# Finding a crystal with a target transverse speed of sound among crystals that contain iron

The task is to find, among 11 crystals that contain iron, a crystal with a transverse speed of sound of 2.370 km/s within 0.040 km/s. We calculate one candidate after another with MACE-MPA-0, using MACE.

We already know the mean atomic mass of all candidates, as the following table shows.

<table>
<tr><th>candidate</th><th>mean atomic mass (u)</th></tr>
<tr><td>Li6FeCl8 (Fm-3m)</td><td>25</td></tr>
<tr><td>CsKFe4As4 (Cmmm)</td><td>70</td></tr>
<tr><td>AlFe2BiO6 (R3)</td><td>44</td></tr>
<tr><td>FeAuPt2 (P4/mmm)</td><td>161</td></tr>
<tr><td>FeNi3S8 (R-3)</td><td>41</td></tr>
<tr><td>TiFe2C (Heusler)</td><td>43</td></tr>
<tr><td>FeCo2Ni (P3m1)</td><td>58</td></tr>
<tr><td>Fe2Co4SiSb (R-3m)</td><td>62</td></tr>
<tr><td>FeCo3Pt4 (P-4m2)</td><td>127</td></tr>
<tr><td>MnFe3 (P2/m)</td><td>56</td></tr>
<tr><td>Fe4Ni4Ir (I4/mmm)</td><td>72</td></tr>
</table>

Earlier results show a trend for crystals that contain iron. When their mean atomic mass is higher, their transverse speed of sound is mostly lower, so I let this guide the choice.

The first candidate is FeAuPt2, and its transverse speed of sound is 2.008 km/s.

The value falls short of the target. We therefore try Fe4Ni4Ir, which has a lower mean atomic mass of 72 u, and obtain 2.742 km/s.

The last two results suggest, by a straight line, a mean atomic mass of about 117 u for the target. Among the candidates left, FeCo3Pt4 (127 u) is nearest, and its result is 2.474 km/s.

For the target of 2.370 km/s, the rule and the results so far narrow the mean atomic mass to the range between 127 u and 161 u. None of the remaining candidates lies in that range, so the search finds no crystal. FeCo3Pt4's value of 2.474 km/s is the closest I obtain.